Looking through crystals that contain germanium for a crystal with a given band gap

This search asks which of 11 crystals that contain germanium reaches a band gap of 4.67 eV, within 0.20 eV. The band gap is computed for a single candidate at each step, with PBE0 in VASP 6.6.1. Before these calculations, all structures had been relaxed with PBEsol.

We already have the mean atomic mass for all candidates, as listed below.

| candidate | structure | mean atomic mass (u) |
|---|---|---|
| Ge2TeSe | R3m | 87.96 |
| Zr2NiPtGe2 | P-4m2 | 96.91 |
| Si3Ge | R3m | 39.22 |
| TiGe2O6 | C2 | 32.12 |
| BaHfGe2O7 | Imma | 52.10 |
| Si2GeO6 | C2 | 24.98 |
| HfSiGeO6 | P2 | 41.69 |
| Sc2GeTe4 | Cccm | 96.13 |
| HfSiGe4Sn2O16 | P1 | 41.27 |
| SiGe7 | P3m1 | 67.06 |
| HfTi2GeO8 | I-4m2 | 39.57 |

Among crystals that contain germanium, a higher mean atomic mass has mostly gone with a smaller band gap in earlier results, which helps us decide what to try.

We start with Si2GeO6, whose band gap comes out as 7.25 eV. That is too high, so the next candidate should have a higher mean atomic mass: BaHfGe2O7, with 52.10 u. It gives 4.66 eV. BaHfGe2O7 meets the target with 4.66 eV, after two runs.